Adjusting biaxial strain in the (0001) plane to set the mean nearest-neighbour distance of LiCuBi2S6 (R3)

This search determines the biaxial strain in the (0001) plane that brings the mean nearest-neighbour distance of LiCuBi2S6 (R3) to 2.4914 Å, within 0.0020 Å. Calculations use MACE-MPA-0 and are performed in MACE. Runs are available only at the following settings: -1.2, 0, +1.2 and +2.4 %.

The initial calculation at 0 % yields 2.4829 Å.
Because stretching a crystal usually moves its atoms apart, and the value obtained so far is too low, the search moves to +2.4 %. This run gives 2.5029 Å.
The last two results, joined by a straight line, put the target near +1.0 %. The run is made at +1.2 %, the closest available setting, and gives 2.4928 Å.
This value lies within the tolerance around the target of 2.4914 Å, so the search stops here.